This memo tracks a search on GaCuBr4 (single layer). The biaxial strain in its plane is varied until the electron affinity is 4.625 eV within 0.004 eV. All runs use PBEsol in VASP 6.6.1. The run grid is fixed at 0, +1, +2 and +4 %. Points between these settings cannot be run.

Start at 0 %. Result: 4.612 eV. Too low on the first run, which used an end setting. The remaining settings all lie on one side. Next: +1 %. Result: 4.633 eV. No available setting hits the target. 4.625 eV lies between the results of the adjacent settings 0 % and +1 %, and both are outside the tolerance. The nearer one is +1 %, at 4.633 eV. A linear estimate places the target at about +0.6 %.